The question to be answered is which of 8 crystals that contain iodine has a minimum direct gap of 0.883 eV, within 0.040 eV. The minimum direct gap is calculated for one candidate at a time with PBE+D4 in VASP. Prior to these calculations, each crystal structure was relaxed with PBE+D3(BJ). For all candidates, the mean atomic mass is known in advance. The values are as follows.

```
candidate  structure  mean atomic mass (u)
AuTeI         P2_1/c                150.49
InTeI         P2_1/c                123.11
SbTeI         P2_1/c                125.42
BiSbSe2I2     P2_1/m                123.75
LaBiI2O2        P4mm                105.61
BiTeI         P2_1/c                154.49
CdI2          P6_3mc                122.07
BiSbS2I2      Pmn2_1                108.11
```

Among crystals that contain iodine, a higher mean atomic mass has mostly been found to go with a smaller minimum direct gap. The choice of candidates is guided accordingly.

A first calculation is made for BiSbS2I2, giving 1.647 eV.

The value lies above the target. A candidate with a higher mean atomic mass is therefore needed, and SbTeI, with 125.42 u, is calculated, giving 0.844 eV.

Since the target of 0.883 eV is met within the tolerance, this crystal is taken as the answer.